To find the biaxial strain in the (110) plane for which the mean nearest-neighbour distance of Ti4NiRu5 (P4/mmm) equals 2.6057 Å within 0.0030 Å, we run a series of PET-OMat-S calculations in UPET. We can run calculations at -1.5, -1, -0.5 and 0 %, and at no other settings.

Our first run is at -1 % and gives 2.5980 Å. It is well established that stretching a crystal usually moves its atoms apart. With the current value too low, the sensible next choice is -0.5 %, and it yields 2.6113 Å. This search finds no suitable setting. The closest result is 2.6113 Å, from -0.5 %, and it belongs to the neighbouring pair -1 % and -0.5 %, whose results lie on either side of the target of 2.6057 Å without either being within the tolerance. A straight line between them reaches the target at roughly -0.71 %.